This entry searches 8 crystals of three elements for one with a Debye temperature of 687.1 K, within 6.0 K. Candidates are calculated one by one with PET-OMat-S in UPET 0.3.1. The table lists the mean atomic mass of all candidates, known beforehand.

| candidate | mean atomic mass (u) |
|---|---|
| TiSnS4 (P-4m2) | 49 |
| ZrCu2Si2 (I4/mmm) | 55 |
| In6FeOs (Pmn2_1) | 117 |
| Ir2SiGe (P2_1) | 121 |
| TiCrB (P-62m) | 37 |
| VWGe4 (Pmc2_1) | 88 |
| Ta3NbCo8 (R3m) | 92 |
| TaFeRu2 (Heusler) | 110 |

For crystals of three elements, earlier results indicate that the Debye temperature is mostly lower where the mean atomic mass is higher. The search uses this to decide which candidate to try.

VWGe4 is calculated first. It gives 423.4 K. This is too low. The next candidate is TiCrB, whose mean atomic mass is lower, at 37 u. It gives 691.0 K. This is the one that was looked for, with the target of 687.1 K met.